# Finding the biaxial strain in the (001) plane at which Ge2Sn4Te3Se3 (P2/m) reaches a target in-plane stress

This section seeks the biaxial strain in the (001) plane that brings the in-plane stress of Ge2Sn4Te3Se3 (P2/m) to 0.8 GPa, within 0.1 GPa. The calculations are done with PBEsol in VASP 6.6.1. Only the settings -1, -0.5, +0.5 and +1 % were available for the runs.

A first run is made at +0.5 % and gives 0.4 GPa.

It is known that more stretching needs more tensile stress. With the present value too low, the next run therefore uses +1 %, which yields 0.8 GPa.

Since this result is close enough to the target of 0.8 GPa, the search ends.